# Pressure needed to reach a target volume per atom in AlBN2 (P-62m)

For AlBN2 (P-62m), the question is which pressure gives a volume per atom of 10.8 Å³, within 0.1 Å³. Calculations with rev-vdW-DF2, run in VASP 6.6.1, are used to answer it. Calculations are available only at the following settings: 0, 1, 2 and 4 GPa.

The first run, at 0 GPa, gives 11.1 Å³. Because pressure lowers the volume per atom, a result that is too high tells us which side to search on. The next run uses 1 GPa and gives 10.8 Å³. This is close enough to 10.8 Å³ to stop, after two runs in total.